The aim here is to find the pressure for which AlH3 (R-3c) has an elastic constant C11 of 99.16 GPa, to within 2.00 GPa. Calculations were carried out with Quantum ESPRESSO at the PBEsol level. Runs are available at 0, 1.5, 3, 4.5 and 6 GPa and at no other settings.

Starting at 0 GPa, we obtain 86.80 GPa. An undershoot at the very first run, which used the outermost setting, leaves a single direction open. Moving one step in that direction, to 3 GPa, gives 111.61 GPa.

A straight line through the last two runs reaches the target at about 1.5 GPa. The nearest available setting is 1.5 GPa, which gives 99.61 GPa. As this falls within the tolerance, the search stops, having taken three runs in total.